Pressure needed to reach a target density in YSb (rock salt)

The task is to find the pressure at which YSb (rock salt) has a density of 6.41 g/cm³, to within 0.02 g/cm³. The calculations use PBEsol in GPAW 26.7.0. Keep in mind that runs exist only for 0, 1.5, 3 and 4.5 GPa, so the answer must be one of these settings.

At 1.5 GPa, the starting point, the result is 6.28 g/cm³.
Because pressure raises the density, a result that is too low tells us which side to search on. The next run uses 3 GPa and gives 6.41 g/cm³.
This is close enough to 6.41 g/cm³ to stop, after two runs in total.